This part of the data set asks at which biaxial strain in the (0001) plane the minimum direct gap of YBe2N2Cl (P-6m2) reaches 1.454 eV, within 0.020 eV. The answer comes from calculations with PBEsol in ABINIT 10.8.3. The geometries were not relaxed with the method used for the values here, but with PBE. The settings covered by the runs are -1.6, -0.8, 0, +0.8 and +1.6 %. No other settings can be checked with this data.

A first run is made at 0 %. It gives 1.564 eV. The value is above the target, and a single run does not show the direction to take. A second run at −1.6 % gives 1.320 eV.

From a straight line through the last two points, the target lies at about −0.72 %. The run at −0.8 %, which is closest to that, gives 1.446 eV. This is within the tolerance, and the search ends after three runs.